This section asks which biaxial strain in the (001) plane gives Ge2SiN4 (P2_1/m) an in-plane stress of -5.73 GPa, within 1.00 GPa. Each run is a SevenNet-0 calculation in SevenNet 0.13.0. The choice is restricted to the settings -3, -1.5, +1.5 and +3 %, since runs are possible at these values only.

The search begins at +3 %, with a result of 9.14 GPa.

It is well established that more stretching needs more tensile stress. With the current value too high, the sensible next choice is -1.5 %, and it yields -5.22 GPa. Since this lies within the tolerance, no further runs are needed.